Target band gap of GaBN2 (P-62m): determination of the required pressure

The pressure at which the band gap of GaBN2 (P-62m) reaches 3.49 eV within 0.01 eV is sought. It is determined by HSE06@PBE calculations with GPAW. All structures had been relaxed with r2SCAN+rVV10 before the values were calculated. Calculations can be carried out only at 0, 0.5, 1 and 2 GPa.

At 0 GPa, a value of 3.55 eV is obtained.
A result above the target was obtained at the very first setting, which lay at one end of the range. Only one direction was therefore left open, and 1 GPa was run next, giving 3.42 eV.
Linear estimation from the last two runs gives about 0.46 GPa. The run is made at 0.5 GPa, the closest available, with the result 3.49 eV.
With this, 3.49 eV is matched within the tolerance after three runs, and the search is closed.